The elastic constant C13 of crystals of space group I4/mmm: selecting a candidate with a desired value

Among 8 crystals of space group I4/mmm, a crystal is sought with an elastic constant C13 of 27.17 GPa, within a tolerance of 4.00 GPa. The elastic constant C13 of each candidate is calculated in turn with PET-MAD-S 1.6+D3(BJ), using UPET 0.3.1. The candidates, together with their formation energies from earlier calculations, are listed below.

```
candidate    formation energy (eV/atom)
Sc4AlN5                           −2.09
Cs4RbCa2As3                       −0.73
CsRb4Ca2As3                       −0.74
Sc4GaN5                           −1.88
Ca4CI4                            −1.30
Ca4CBr4                           −1.64
YSc4N5                            −2.21
Cs5Ca2As3                         −0.74
```

Among crystals of space group I4/mmm, a higher formation energy has in earlier results mostly gone together with a lower elastic constant C13. The search draws on this tendency.

The first calculation, for CsRb4Ca2As3, gives an elastic constant C13 of 10.78 GPa. This result is too low, so a crystal with a lower formation energy is taken next: Ca4CI4, with a formation energy of −1.30 eV/atom. It gives 29.70 GPa. Accordingly, this is the crystal that was looked for, and no further candidates need be examined.